We want the biaxial strain in the (001) plane at which LaN (rock salt) has a density of 6.649 g/cm³, give or take 0.010 g/cm³. The runs below use r2SCAN in VASP. The choice is limited to 0, +1, +2 and +3 %, so any answer has to be one of those.

I started at +1 %, which gives 6.738 g/cm³. At this point the result is too high. The physics helps here: stretching a crystal usually lowers its density. So +3 % is the sensible next step, and it returns 6.572 g/cm³. The linear estimate through the last two runs is about +2.1 %. Running the nearest setting, +2 %, gives 6.655 g/cm³. The result is within the tolerance around the target, which ends the search after three runs.